## Determination of the share of Si replaced by Ge that sets the mean nearest-neighbour distance of CoSi (CsCl type)

At which share of Si replaced by Ge does the mean nearest-neighbour distance of CoSi (CsCl type) come to 2.4420 Å, to within 0.0060 Å? Calculations with PBEsol in VASP 6.6.1 are used to find out. Only the settings 0, 25, 50, 75 and 100 % can be run.

Run 1 at 100 % gives 2.4961 Å.

The first run used a setting at one end of the range, and its result was too high. Only settings on one side of it remain, so 75 % is run next. It gives 2.4693 Å.

A straight line through the last two points meets the target at about 50 %, so the next run is at 50 %, the nearest available setting. It gives 2.4423 Å.

The result is within the tolerance, so no further runs are needed. Total: three runs.